**Search for a prescribed elastic constant C11 among crystals that contain molybdenum**

Using UPET with PET-OMAD-S, we screen 11 crystals that contain molybdenum one by one for an elastic constant C11 of 533.9 GPa within 10.0 GPa. From earlier calculations, the candidates have the following volumes per atom:

| candidate | volume per atom (Å³) |
|---|---|
| NbMo3 (R-3m) | 15.8 |
| ReMoO6 (P6/mmm) | 14.7 |
| HfMoSi (P3m1) | 17.4 |
| Al5Mo (P6_322) | 15.1 |
| WMo2N3 (P-3m1) | 9.8 |
| Hf3MoN4 (P-6m2) | 10.9 |
| SrMoO4 (I4_1/a) | 14.4 |
| TaV4Mo (F-43m) | 14.2 |
| Ta3ZnMo3Ge (R3) | 15.7 |
| TaWMoAs3 (P-6m2) | 16.2 |
| WMo5N6 (P-3m1) | 9.8 |

Among crystals that contain molybdenum, a larger volume per atom has mostly gone with a lower elastic constant C11 in earlier results, and this guides the search.

1. For HfMoSi, the first candidate, the elastic constant C11 is 197.3 GPa.
2. This is too low, so a crystal with a smaller volume per atom follows: Hf3MoN4 (10.9 Å³), giving 447.8 GPa.
3. Since the value lies below the target, we turn to WMo2N3, whose volume per atom is smaller at 9.8 Å³. It gives 536.8 GPa.

This crystal fulfils the requirement, and the search is complete after three runs.